At which pressure does the minimum optical phonon frequency of ZnNi2Ge (Heusler) come to 159.6 cm⁻¹, within 0.9 cm⁻¹? The question was answered with PET-OMat-S calculations carried out in UPET. Runs are available at 0, 1.5, 3 and 6 GPa and at no other settings, which means the setting in question can only be one of these.

At 0 GPa, the first value obtained is 140.6 cm⁻¹. The first run sat at one end of the available settings, and its value came out too low. That left settings on one side only, so the search moved to 1.5 GPa, which gave 145.6 cm⁻¹. A straight line through the last two runs reaches the target at about 5.7 GPa, so the nearest available setting, 6 GPa, is taken next and gives 159.4 cm⁻¹. Since the value is within the tolerance, the search ends at this run, having used three runs in total.